Selecting from crystals of space group Amm2 that contain oxygen by Debye temperature

Using the unnamed code with PBE, we calculate the Debye temperature of one candidate at a time until one of the 11 crystals of space group Amm2 that contain oxygen comes within 10 K of 253 K. From earlier calculations we already know the volume per atom of every candidate. These values are collected in the following table.

```
candidate   volume per atom (Å³)
Ca2NbBiO6                   21.8
MgZnSi4O10                   9.8
MgZr4ZnO10                  13.8
RbK3Ni2O4                   21.5
Ti2Pb2SO5                   16.0
Sr2ZrTiO6                   13.6
TaAlPb2O6                   12.6
Sr2NbBiO6                   23.9
NbAlPb2O6                   12.6
Rb3KNi2O4                   23.0
MgZnGe4O10                  11.1
```

Among crystals of space group Amm2 that contain oxygen, a larger volume per atom has mostly gone with a lower Debye temperature in earlier results. This tells us where to look first. We start with MgZnSi4O10. Its Debye temperature is 715 K. That is too high, so we turn to a crystal with a larger volume per atom: Sr2NbBiO6, with 23.9 Å³. It gives 208 K. A linear estimate from the last two results points to a volume per atom near 22.6 Å³. The closest remaining candidate is Rb3KNi2O4 (23.0 Å³), which gives 218 K. Drawing a straight line through the two latest results, we expect the target at a volume per atom of about 19.9 Å³. We take RbK3Ni2O4, at 21.5 Å³, and obtain 254 K. This result agrees with 253 K within the tolerance, and the search ends with this crystal after four runs.